We sought the share of Ti replaced by Zr at which the lattice parameter a of TiSiGe (Fdd2) reaches 4.99 Å, within 0.01 Å, using r2SCAN calculations in the unnamed code. Within this study, runs can be made at 0, 8.33, 12.5 and 25 % and at no other setting.

At 8.33 %, the initial calculation yields 4.93 Å.

The value falls short of the target, and with a single run the direction is unknown. At 0 %, a second calculation gives 4.90 Å.

A straight line through the last two runs reaches the target at about 25.0 %. The nearest available setting, 25 %, gives 4.99 Å.

This lies within the tolerance, and the search for 4.99 Å ended after three runs.